The maximum zone-centre vibration frequency of ZnO (zinc blende) as a function of share of Zn replaced by Cd

My aim in this section is to find the share of Zn replaced by Cd at which ZnO (zinc blende) attains a maximum zone-centre vibration frequency of 437 cm⁻¹, to within 4 cm⁻¹. The calculations were done with PBE, using VASP. The available data are limited to the settings 0, 25, 50, 75 and 100 %.

The run at 0 %, with which I began, gives 509 cm⁻¹.
I began at one end of the range of settings, and the result there was too high. All remaining candidates lie on the opposite side, so the second run uses 50 %. It gives 476 cm⁻¹.
That step was in the right direction but too short. The next run, further on at 75 %, gives 470 cm⁻¹.
The direction was right, the distance too small. Going on to 100 %, I find 437 cm⁻¹.
That is close enough to 437 cm⁻¹, and the search is complete.